## The formation energy of crystals that contain mercury: a search for a given value

Calculations with MACE-MPA-0 in MACE are performed on one candidate at a time to find which of 11 crystals that contain mercury has a formation energy of -0.5470 eV/atom, within 0.0400 eV/atom. Values of the mean nearest-neighbour distance are available from earlier calculations for all candidates and are collected in the table below.

| candidate | structure | mean nearest-neighbour distance (Å) |
|---|---|---|
| SrHgPCl | Pmm2 | 2.719 |
| MgHg2 | I4/mmm | 3.018 |
| CdHg3Te2SeS | Cm | 2.697 |
| Mg8Hg4TeSe4S7 | P3m1 | 2.547 |
| MgHgTe2 | P3m1 | 2.839 |
| HgCdTe2 | P3m1 | 2.879 |
| Cu2HgSiO4 | Pmn2_1 | 1.817 |
| LiHgAs3O6 | R3 | 1.845 |
| Au2HgSiSe4 | I-42m | 2.460 |
| HgCdTe2 | P6_3mc | 2.879 |
| Li2HgSiTeSe3 | P1 | 2.455 |

Among crystals that contain mercury, a larger mean nearest-neighbour distance has been found in earlier results to go mostly with a higher formation energy, and the selection was guided accordingly.

Calculation of Mg8Hg4TeSe4S7 as the first candidate yields -0.9241 eV/atom.

The value is too low, and HgCdTe2 (P3m1), having a larger mean nearest-neighbour distance of 2.879 Å, is therefore examined. It gives -0.3398 eV/atom.

A straight line through the last two results places the target at a mean nearest-neighbour distance of about 2.761 Å. Of the remaining candidates, SrHgPCl comes nearest (2.719 Å) and gives -1.0184 eV/atom.

A straight-line estimate through the latest two results gives a mean nearest-neighbour distance of about 2.830 Å. Of the candidates not yet calculated, MgHgTe2 lies nearest, at 2.839 Å, and yields -0.5407 eV/atom.

This crystal meets the target within the tolerance and is thus the one being looked for.